For ZrHfSe4 (Pc), the biaxial strain in the (010) plane is sought at which the volume per atom equals 22.659 Å³, with a tolerance of 0.060 Å³. The values are obtained from calculations with PBE in GPAW 26.7.0. For this purpose, computations are limited to the values -2, -1, 0, +1 and +2 %.

The search begins at 0 %, where the result is 23.307 Å³. It is known that stretching a crystal usually gives it more volume. As the value at this stage is too high, the search proceeds to -2 %, which gives 22.686 Å³. The target is thereby reached within the tolerance, and the search closes after two runs.